Using r2SCAN in VASP 6.6.1, we searched among 10 crystals that contain bromine for one whose band gap is 3.5 eV, allowing a deviation of 0.2 eV, and calculated the candidates one by one.

For each of the candidates, the formation energy is available from previous calculations, as shown below.

| candidate | formation energy (eV/atom) |
|---|---|
| Y2Br3N (Ibam) | -2.187 |
| Cs2AgAuBr2Cl4 (Fmmm) | -1.276 |
| K5Br2Cl3 (C2/m) | -2.161 |
| Cd4CBr4 (I4/mmm) | -0.284 |
| CsSrBr3 (Pnma) | -2.400 |
| ScP2S4Br (P4/mmm) | -0.519 |
| Ca3AsBr3 (Pm-3m) | -2.127 |
| CsBaBr3 (Pnma) | -2.450 |
| K2PdBr3Cl (Amm2) | -1.491 |
| LiAuBr2 (R-3m) | -0.826 |

Among crystals that contain bromine, a higher formation energy has generally gone together with a smaller band gap in earlier results, so the search was steered accordingly.

Our starting point was CsSrBr3, for which the calculation gave 5.1 eV. With the value above the target, we moved to K2PdBr3Cl, whose formation energy of -1.491 eV/atom is higher, and found 1.4 eV. A linear estimate from the latest two points places the target at a formation energy of about -2.007 eV/atom, and Ca3AsBr3, whose formation energy of -2.127 eV/atom is closest among those left, gave 2.0 eV. This is too low, so we turned next to a crystal with a lower formation energy, namely Y2Br3N, whose formation energy is -2.187 eV/atom. It gave 3.4 eV. With this result the sought crystal had been found, and no further candidates were examined.